Finding the strain along [100] under uniaxial stress that gives AlGa2As3 (I-4m2) a chosen isotopically pure lattice thermal conductivity at 300 K

For AlGa2As3 (I-4m2), we search for the strain along [100] under uniaxial stress that brings the isotopically pure lattice thermal conductivity at 300 K to 29.1 W/(m K), accepting any result within 0.1 W/(m K). All runs use PBEsol in GPAW 26.7.0. Runs are available at 0, +0.75, +1.5 and +2.25 % and at no other settings.

At 0 %, the starting point, the calculation yields 29.6 W/(m K). With the first run at a limit of the range and its value too high, the remaining choices all lie on one side. The run at +0.75 % yields 29.1 W/(m K). The result is close enough to the target of 29.1 W/(m K), and no further runs are needed.